# Effect of strain along [001] under uniaxial stress on the transverse strain of TiWO4 (Cmmm)

At what strain along [001] under uniaxial stress does the transverse strain of TiWO4 (Cmmm) come to -0.329 %, within 0.030 %? Calculations with PBE in CP2K 2026.2 answer this. Values exist only at -1, -0.5, +0.5 and +1 %, with no intermediate settings.

Initially, at +0.5 %, the value is -0.159 %.

The value so far is too high. Since a crystal that is stretched in one direction usually shrinks across it, the next run uses +1 %, which gives -0.314 %. The target of -0.329 % is thus met within the tolerance.